We have 13 crystals that contain selenium and want one with a band gap of 0.544 eV, allowing 0.080 eV. Calculations with LDA in Quantum ESPRESSO are made for one candidate at a time. The atomic positions and cell shapes come from an earlier relaxation with r2SCAN.

Each candidate's mean atomic mass is already available. The table below collects these values.

<table>
<tr><th>candidate</th><th>mean atomic mass (u)</th></tr>
<tr><td>PtPbTeSe (P4/mmm)</td><td>152</td></tr>
<tr><td>GaCd2AgSe3S (Cm)</td><td>84</td></tr>
<tr><td>ZrHfTiSe6 (P3m1)</td><td>88</td></tr>
<tr><td>Mg2CdSeS2 (Cmc2_1)</td><td>51</td></tr>
<tr><td>Cd2TeSe (P4/mmm)</td><td>108</td></tr>
<tr><td>OsSe2 (rutile)</td><td>116</td></tr>
<tr><td>ZnCu2GeSe2S2 (Fmm2)</td><td>61</td></tr>
<tr><td>MgSc4ZnSe8 (F-43m)</td><td>64</td></tr>
<tr><td>AlGaAg2Se4 (I-4)</td><td>79</td></tr>
<tr><td>ZnCd3Te3Se (R3m)</td><td>108</td></tr>
<tr><td>HfTiSe4 (P2_1/m)</td><td>90</td></tr>
<tr><td>Mg4Se3S (P3m1)</td><td>46</td></tr>
<tr><td>In6Se (R-3m)</td><td>110</td></tr>
</table>

We let earlier results for crystals that contain selenium guide the choice. In those, a higher mean atomic mass mostly came with a smaller band gap.

Starting with ZnCd3Te3Se, we obtain 0.159 eV. We fall short of the target, so the next candidate is HfTiSe4, with a lower mean atomic mass of 90 u. Its result is 0.232 eV. The value lies below the target. Moving to a lower mean atomic mass, we calculate AlGaAg2Se4, whose mean atomic mass is 79 u, and get 0.556 eV. This value is within the tolerance, so this crystal is the one we wanted.